Which of the films with (110) faces has the wanted electron affinity

The goal is to find, among 11 films with (110) faces, a crystal whose electron affinity is 4.62 eV to within 0.10 eV. The electron affinity was computed with PBEsol in GPAW, candidate by candidate. Earlier calculations give the following band gap for the candidates:

| candidate | crystal structure | film | band gap (eV) |
|---|---|---|---|
| Li2S(110) | antifluorite | 6.1 Å | 3.122 |
| Hf3Sn3S10O2(110) | – | 8 Å, O at the surface | 0.780 |
| HgS(110) | zinc blende | 6.3 Å | 0.881 |
| Zn5S3O2(110) | – | 10 Å, O at the surface | 1.208 |
| AgI(110) | rock salt | 8.5 Å | 1.032 |
| RbBr(110) | rock salt | 7.3 Å | 3.603 |
| Cs3I2Br(110) | P4/mmm | 9.4 Å | 3.542 |
| GaP(110) | zinc blende | 3.9 Å | 1.808 |
| SrTe(110) | rock salt | 4.7 Å | 2.297 |
| ZnSnAs2(110) | I-42d | 4.1 Å | 0.865 |
| CsNa2Bi(110) | Heusler | 11.5 Å | 0.162 |

Among films with (110) faces, the earlier data show band gap and electron affinity mostly moving in opposite directions: a larger band gap usually means a smaller electron affinity. The choice of candidates follows that.

1. Starting with Li2S(110), the calculated electron affinity is 2.20 eV.
2. Since the result is below the target, I picked a crystal with a smaller band gap, HgS(110) with 0.881 eV, and got 4.65 eV.

This one meets the target of 4.62 eV, so the search ends here after two runs.